## Finding the pressure that gives Sb2Te3 (R-3m) a chosen change in volume per atom

This section looks for the pressure at which Sb2Te3 (R-3m) has a change in volume per atom of -13.36 %. A deviation of 0.40 % is allowed. The calculations use PBE+D3 in CP2K 2026.2. The set of possible settings is 2, 4, 6 and 8 GPa, and no others can be run.

The search begins at 4 GPa. Here the result is -8.14 %. This is too high. One result is not enough to tell which way to change the setting. I therefore tried 6 GPa, which gives -10.75 %.

Following a straight line through the last two points, the target lies near 8.0 GPa. The next run is therefore at 8 GPa. It gives -13.10 %. The target of -13.36 % is met within the tolerance. The search took three runs.